**Search for the biaxial strain in the (010) plane that yields a target minimum direct gap in Mg2Zn3O5 (Imm2)**

A target minimum direct gap of 1.609 eV for Mg2Zn3O5 (Imm2), within 0.005 eV, is approached by varying the biaxial strain in the (010) plane, with each run computed using RPBE in Quantum ESPRESSO 7.5. The crystal structures were not relaxed in these calculations but taken from a prior relaxation with PBEsol. The accessible settings were limited to 0, +1.2, +2.4 and +3.6 %, and no intermediate values were considered.

The first run, at 0 %, gives 1.622 eV.

The value from the first run at an extreme setting was found to be too high, which left settings on one side only. +1.2 % was taken next and gave 1.610 eV. With this value, the target of 1.609 eV is reached within the tolerance after two runs, and the search was stopped.